**Finding a suitable formation energy among crystals of space group Cm**

The question addressed here is which of 10 crystals of space group Cm reaches a formation energy of -1.547 eV/atom, allowing a deviation of 0.080 eV/atom. Candidates were calculated singly with PW91 in SIESTA 5.4.2. The table below gives, for each candidate, the mean nearest-neighbour distance obtained in earlier calculations.

```
candidate      mean nearest-neighbour distance (Å)
In4As3P                                     2.6399
Ti3VC2N2                                    2.1019
Mg6ZnCdO8                                   2.0123
Al4Ga2As5P                                  2.4586
ZnBe2Cd4HgSe8                               2.4500
Li4SiGeO6                                   1.7812
AlGaO3                                      1.8478
Hf2TiVO8                                    1.9016
BaPbSO5                                     1.8357
Zr2SiGe3                                    2.6792
```

The selection is guided by earlier results for crystals of space group Cm: in these, a larger mean nearest-neighbour distance mostly goes with a higher formation energy.

1. The search begins with ZnBe2Cd4HgSe8, which gives -0.555 eV/atom.
2. As the result exceeds the target, the search moves to a smaller mean nearest-neighbour distance. The next candidate, Ti3VC2N2 (2.1019 Å), yields -1.363 eV/atom.
3. Linear estimate from the last two points: target at a mean nearest-neighbour distance of about 2.0226 Å. Closest remaining candidate: Mg6ZnCdO8, at 2.0123 Å. Result: -2.443 eV/atom.

No untried candidate has a mean nearest-neighbour distance in the range from 2.0123 Å to 2.1019 Å, which is where the results so far and the guiding rule place the wanted crystal. The search therefore stops here. The nearest value obtained was -1.363 eV/atom, for Ti3VC2N2.